For MoS2 (P6_3/mmc), the minimum direct gap should come to 1.80 eV, within 0.01 eV. Calculations with PBE+D3(BJ) in VASP 6.6.1 determine the biaxial strain in the (0001) plane needed. Calculations are available only at the following settings: -2.4, -1.6, -0.8 and 0 %.

The search begins at 0 %, with a result of 1.71 eV. The opening run took the outermost setting and fell short of the target. This leaves a single direction open. Moving to −0.8 % gives 1.80 eV. The result is close enough to the target of 1.80 eV, and the search stops here.